This section determines, by HSE06 calculations in VASP, the pressure that brings the band gap of TiPbSO2 (P4/mmm) to 0.51 eV within 0.01 eV. Before the calculations reported here, each structure was relaxed using PBEsol. Calculations are available only at the following settings: 0, 2.5, 5 and 7.5 GPa.

Run 1: at 0 GPa, result 0.73 eV. With 5 GPa, the next run gives 0.58 eV. This setting was chosen because the first run, made at the outermost available setting, gave a value above the target, which leaves settings on one side only. From the last two runs a linear estimate gives about 7.3 GPa, so the next run is at 7.5 GPa, the nearest setting to it. It returns 0.51 eV. With this result the target of 0.51 eV is reached within the tolerance, and the search stops.